The question addressed is which of 9 crystals that contain magnesium has a transverse speed of sound of 2.588 km/s, within 0.070 km/s. The transverse speed of sound is calculated one candidate at a time with MACE-MPA-0 in MACE. Below, the candidates are listed together with their volume per atom, known from earlier calculations.

| candidate | structure | volume per atom (Å³) |
|---|---|---|
| MgMoPb2O6 | C2/m | 13.10 |
| MgHfO3 | Pnma | 11.49 |
| Mg4VN4 | P-43m | 12.30 |
| Mg6ZnCdO8 | C2/m | 10.21 |
| MgZn4O5 | P6_3mc | 12.36 |
| MgS2 | C2/m | 20.63 |
| Mg2Zn2CdS5 | R3m | 22.58 |
| MgZnCd2O4 | P1 | 14.45 |
| Mg3Zn2Se5 | Immm | 20.22 |

The selection is guided by a trend seen in earlier results for crystals that contain magnesium: where the volume per atom is larger, the transverse speed of sound is mostly lower.

A first calculation was made for Mg4VN4, giving 5.059 km/s. The last result lies above the target, which points to a crystal with a larger volume per atom. Mg2Zn2CdS5, at 22.58 Å³, produces 2.550 km/s. The result matches the target, 2.588 km/s, and this crystal is accepted. The search is completed after two runs.